In this exercise I search 13 crystals of two elements for a maximum atomic spin moment of 3.11 μB, within 0.10 μB, calculating one candidate at a time with r2SCAN+rVV10 in VASP. I took crystal structures that had already been relaxed with PBE.

The table below lists the density of states near the Fermi level of each candidate, taken from earlier calculations.

| candidate | DOS within 0.2 eV of the Fermi level (states/eV per atom) |
|---|---|
| CoPt (CsCl type) | 0.774 |
| LaCo5 (P6/mmm) | 1.331 |
| MnPt (P4/mmm) | 0.233 |
| Co3N (P6_322) | 0.947 |
| FeGe (P2_13) | 0.725 |
| ZrCu (CsCl type) | 1.410 |
| FePd (CsCl type) | 1.062 |
| FeCo (Cmmm) | 0.716 |
| FeN (NiAs type) | 0.467 |
| FeNi3 (Cu3Au type) | 0.597 |
| MnCu5 (P2/m) | 0.370 |
| MnPb (P2_13) | 0.516 |
| FeCo (CsCl type) | 0.331 |

Among crystals of two elements, earlier results show that a higher density of states near the Fermi level mostly comes with a smaller maximum atomic spin moment. So I use the density of states near the Fermi level to decide which candidate to try. The first candidate is FeN, and its maximum atomic spin moment comes out as 1.78 μB. This is too low, so I take a crystal with a lower density of states near the Fermi level next: MnPt, whose density of states near the Fermi level is 0.233 states/eV per atom. It gives 4.10 μB. From a linear estimate through the last two results, I expect the target near a density of states near the Fermi level of 0.333 states/eV per atom. The closest remaining candidate is FeCo (CsCl type), at 0.331 states/eV per atom. It yields 3.06 μB. This is the crystal I was after, which ends the search.